For GeSbSe (Pnna), we want a band gap of 0.799 eV (within 0.020 eV) and ask which biaxial strain in the (001) plane gives it. Calculations with PBE+D3(BJ) in GPAW were used to find out. The runs were limited to -1.5, -0.75, 0, +0.75 and +1.5 %, so no other settings were available to us.

The first run, at 0 %, gives 0.846 eV. The result is too high. With only one point the direction is unclear, so we checked +0.75 % as well: 0.770 eV. So the search ends without a match. The results for the neighbouring settings 0 % and +0.75 % bracket 0.799 eV, but both are outside the tolerance. We report +0.75 %, which is closest with 0.770 eV. A straight-line estimate between the two gives about +0.46 %.